Here we search for the biaxial strain in the (0001) plane that gives Al2PN (P3m1) a mean nearest-neighbour distance of 2.0617 Å, within 0.0010 Å. Each run is a calculation with RPBE in GPAW 26.7.0. One practical point before we go on: calculations can be done only at -2.4, -1.2, 0, +1.2 and +2.4 %.

For a start, we try 0 %, which gives 2.0541 Å. Our result is too low, so we need to move the setting. We know that stretching a crystal usually moves its atoms apart. That points us to +2.4 %, which gives 2.0687 Å. Following a straight line through the last two runs, the target should be at about +1.2 %. So we try +1.2 %, the nearest available setting, and get 2.0614 Å. Good, that lies within the tolerance of the target value. The search ends here.